**Finding the biaxial strain in the (001) plane at which WMoO6 (P4mm) reaches a set maximum zone-centre phonon frequency without LO shift**

Which biaxial strain in the (001) plane brings the maximum zone-centre phonon frequency without LO shift of WMoO6 (P4mm) to 1036.1 cm⁻¹, within 4.0 cm⁻¹? Calculations with PBEsol, done in VASP, settle this. The available settings are -2.4, -1.6, -0.8 and 0 %. No other setting can be run.

Start at 0 %. The run gives 1009.1 cm⁻¹.

The first run used a setting at one end of the range. Its value was too low. Only settings on one side remain. The next run uses -0.8 %. It gives 1035.9 cm⁻¹.

This is close enough. The search stops.